We search 9 crystals that contain tin for an effective hole mass of 1.625 mₑ, within 0.050 mₑ. One candidate is calculated at a time, with GLLB-SC in GPAW. Before these calculations, all structures had been relaxed with PBEsol.

Below is the band gap for each candidate. These values come from earlier calculations.

| candidate | structure | band gap (eV) |
|---|---|---|
| Si5SnC6 | Pm | 1.874 |
| ZrSnS4 | Imma | 1.291 |
| TiSnS4 | I-4 | 1.964 |
| GeSnF4 | C222_1 | 5.548 |
| Si3GeSn2N8 | R3m | 2.768 |
| Zn2SnS3 | P3m1 | 1.254 |
| SiGe5Sn3C9 | P31m | 2.159 |
| Ge2SnC3 | Cm | 2.388 |
| Si2Ge3Sn | C222 | 0.627 |

The choice follows a trend seen in earlier results for crystals that contain tin. When the band gap is larger, the effective hole mass is mostly larger too. Candidate 1 is TiSnS4, with a result of 0.882 mₑ. Too low. We pick a candidate with a larger band gap, Si3GeSn2N8 (2.768 eV). The result is 1.572 mₑ. The result is below the target. Next is GeSnF4, whose band gap is larger, at 5.548 eV. It gives 1.607 mₑ. This crystal meets the target of 1.625 mₑ. The search ends here.